The task is to find the strain along [110] under uniaxial stress that gives Si (diamond) a band gap of 0.16 eV within 0.02 eV. Each run is a PBEsol calculation in VASP. The set of possible settings is fixed: 0, +1.5, +3 and +4.5 %.

The first run is at 0 % and gives 0.46 eV. The opening run was at the limit of the settings and gave too high a value. All other settings are therefore on the same side, and +1.5 % came next. It returned 0.32 eV. The straight line through the two most recent points crosses the target at about +3.2 %. Running at +3 %, the nearest option, gives 0.16 eV. With this result inside the tolerance, the search is complete after three runs.

Below is each run in turn, in the same order as in the text above.

\begin{tabular}{lr}
\hline
strain (\%) & band gap (eV) \\
\hline
0 & 0.46 \\
1.5 & 0.32 \\
3 & 0.16 \\
\hline
\end{tabular}